## Screening crystals that contain tin for a target elastic constant C11

Using MACE-MPA-0 in MACE 0.3.16, candidates from 9 crystals that contain tin are calculated one after another to find an elastic constant C11 of 247.44 GPa, within 8.00 GPa. Listed below is the mean nearest-neighbour distance of every candidate, as obtained in earlier calculations.

| candidate | mean nearest-neighbour distance (Å) |
|---|---|
| SiSn3O8 (R-3) | 1.9166 |
| GeSnPb7C7 (P3m1) | 2.3167 |
| MnCdSn2O6 (R3) | 2.1010 |
| ZnCo2Sn (P4/mmm) | 2.5876 |
| TiSnN2 (R-3m) | 2.2497 |
| MnPtSn (P4_2/mmc) | 2.7200 |
| CsSnI2Cl (P4/mmm) | 3.2215 |
| Sn6SeS5 (P-3m1) | 2.9389 |
| SnSb7 (R3m) | 2.9237 |

Earlier results for crystals that contain tin show that those with a larger mean nearest-neighbour distance mostly have a lower elastic constant C11, and this guides the choice. Starting with TiSnN2, the calculation gives 237.65 GPa. With the result too low, MnCdSn2O6 is chosen for its smaller mean nearest-neighbour distance of 2.1010 Å. It yields 252.89 GPa. Thus the crystal being looked for is found after two runs.